### Which of the crystals with the zinc-blende structure has the desired band gap?

Out of 8 crystals with the zinc-blende structure, we look for a crystal whose band gap comes to 1.666 eV, allowing 0.070 eV. Its band gap is computed candidate by candidate with revPBE in ABINIT. It should be kept in mind that the geometries come from a prior relaxation with PBE.

Each candidate's mean atomic mass, known beforehand, appears in the table that follows.

<table>
<tr><th>candidate</th><th>mean atomic mass (u)</th></tr>
<tr><td>BAs</td><td>43</td></tr>
<tr><td>SiGe</td><td>50</td></tr>
<tr><td>AlP</td><td>29</td></tr>
<tr><td>InAs</td><td>95</td></tr>
<tr><td>GaP</td><td>50</td></tr>
<tr><td>GePb</td><td>140</td></tr>
<tr><td>CaSi</td><td>34</td></tr>
<tr><td>GaAs</td><td>72</td></tr>
</table>

For crystals with the zinc-blende structure, earlier results suggest that the mean atomic mass and the band gap tend to move in opposite directions: a higher mean atomic mass mostly comes with a smaller band gap. This guides the choice of candidates.

The first candidate is BAs, and its band gap comes out as 1.228 eV. That result is too low, so a crystal with a lower mean atomic mass comes next: AlP, whose mean atomic mass is 29 u. It gives 1.686 eV. With that, the search is over, since this crystal matches the target within the tolerance after two runs.